At which pressure does the mean nearest-neighbour distance of Nb2SnO6 (P-3m1) come to 2.052 Å, within 0.001 Å? Calculations with PET-MAD-S 1.6 in UPET give the answer. Keep in mind that runs exist for 0, 2, 4 and 6 GPa only.

We start at 2 GPa, which gives 2.060 Å. At this point the result is too high. It is known that pressure usually brings the atoms closer together. The search therefore continues with 4 GPa, and the value becomes 2.056 Å.

A linear estimate from the last two runs puts the target near 6.0 GPa. We use the closest available setting, 6 GPa, and get 2.052 Å. This is within the tolerance, so the search stops here.